Finding the biaxial strain in the (100) plane at which Ti2NbAl5 (Pmm2) has a given mean nearest-neighbour distance

The task is to find the biaxial strain in the (100) plane at which Ti2NbAl5 (Pmm2) has a mean nearest-neighbour distance of 2.7599 Å. A deviation of 0.0010 Å is allowed. Each run is a calculation with PBE, done in GPAW 26.7.0. A calculation is possible at -3, -2, -1 and 0 %, but at no other setting.

We start at -1 %. The result is 2.7562 Å.

We have a value that is too low. It is known that stretching a crystal usually moves its atoms apart. This points to 0 % as the next setting. That run gives 2.7603 Å.

This meets the target of 2.7599 Å within the tolerance. The search took two runs.

The exact target of 2.7599 Å would lie at about -0.10 %, by interpolation between the runs.